Finding the biaxial strain in the (0001) plane that gives SiO2 (P6_222) a set in-plane stress

The task was to find the biaxial strain in the (0001) plane that brought the in-plane stress of SiO2 (P6_222) to -1.42 GPa, within 0.10 GPa. Calculations were done with PBEsol in VASP. Only the settings -1, -0.5, +0.5 and +1 % were accessible to the calculations.

At +1 %, the first result was 1.43 GPa.

The result so far was too high. It is known that more stretching needs more tensile stress, so -0.5 % was chosen next and gave -0.70 GPa.

A linear estimate from the last two runs put the target near -1.01 %, so we ran at -1 %, the closest setting available. It gave -1.40 GPa.

It was within the tolerance, so the search stopped there.

The following table records each run in the sequence in which it was performed.

```
strain (%)  in-plane stress (GPa)
1                            1.43
-0.5                        -0.70
-1                          -1.40
```